Screening crystals that contain nitrogen for a target formation energy

The goal is a formation energy of -1.11 eV/atom, to within 0.06 eV/atom, among 9 crystals that contain nitrogen. Candidates are calculated one after another with rev-vdW-DF2 in Quantum ESPRESSO. For every candidate, the volume per atom is already available from previous calculations and is listed below.

<table>
<tr><th>candidate</th><th>structure</th><th>volume per atom (Å³)</th></tr>
<tr><td>BeSiN2</td><td>P-6m2</td><td>9.584</td></tr>
<tr><td>AlBPN</td><td>P-6m2</td><td>15.649</td></tr>
<tr><td>ScAlB2N4</td><td>P3m1</td><td>8.673</td></tr>
<tr><td>AlB3P2N2</td><td>P-6m2</td><td>13.455</td></tr>
<tr><td>Ta4WN4Cl4</td><td>P3m1</td><td>17.345</td></tr>
<tr><td>P4IN</td><td>P3m1</td><td>20.197</td></tr>
<tr><td>Ga3B3Sb2N4</td><td>P3m1</td><td>14.834</td></tr>
<tr><td>B6AsN5</td><td>R32</td><td>10.261</td></tr>
<tr><td>BN</td><td>wurtzite</td><td>5.949</td></tr>
</table>

Guide for the choice: in earlier results for crystals that contain nitrogen, the formation energy was mostly higher where the volume per atom was larger. We start with BeSiN2 and obtain -0.29 eV/atom. Too high, so next comes a crystal with a smaller volume per atom: BN, at 5.949 Å³. It gives -1.35 eV/atom. Since that is too low, ScAlB2N4, with a larger volume per atom of 8.673 Å³, is next. Result: -0.70 eV/atom. The search stops here. To reach the target of -1.11 eV/atom, the crystal should have a volume per atom between 5.949 Å³ and 8.673 Å³. No untried candidate lies in this window. The nearest value came from BN: -1.35 eV/atom.